For Ga4As3P (Amm2), we look for the biaxial strain in the (001) plane giving an in-plane stress of 3.75 GPa, accepting results within 0.40 GPa. The calculations use r2SCAN in the unnamed code. Runs are possible at -3, -1.5, +1.5 and +3 % and at no other setting.

The search begins with a run at +1.5 %. The result is 1.86 GPa.

At this point the result is too low. It is known that more stretching needs more tensile stress, so the search moves to +3 %, obtaining 3.53 GPa. The result is close enough to 3.75 GPa, and the search stops here after two runs.